The biaxial strain in the (0001) plane is varied for WMoSeS3 (P3m1). The aim is a minimum direct gap of 1.671 eV, with a tolerance of 0.010 eV. GPAW computes each run with r2SCAN. Before these calculations, the structures had been relaxed with PBE+D3(BJ). Only the following settings can be computed: -0.5, 0, +0.5 and +1 %.

We start at 0 %. The result is 1.745 eV.

The result exceeds the target. We need a second point to see the trend. At +0.5 %, the value is 1.674 eV. This is within the tolerance. The search ends.